This part concerns VMoS4 (single layer). Using PBEsol calculations in GPAW, I search for the strain along the line at right angles to a shortest lattice vector under uniaxial stress at which its mean nearest-neighbour distance is 2.3517 Å, give or take 0.0005 Å. For this question I am limited to the settings -1, 0, +1 and +2 %, and I cannot place runs between them.

My first calculation was at 0 %. The result is 2.3480 Å. The value so far was too low. Since stretching a crystal usually moves its atoms apart, I moved to +2 %, on the side this points to, and obtained 2.3546 Å. On a linear estimate through the last two runs, the target lies at about +1.1 %. I used +1 %, the nearest available, and obtained 2.3516 Å. That is close enough to the target of 2.3517 Å, and the search ends here.

I have collected every run mentioned above in the following table, in the order in which I made them.

| strain (%) | mean nearest-neighbour distance (Å) |
|---|---|
| 0 | 2.3480 |
| 2 | 2.3546 |
| 1 | 2.3516 |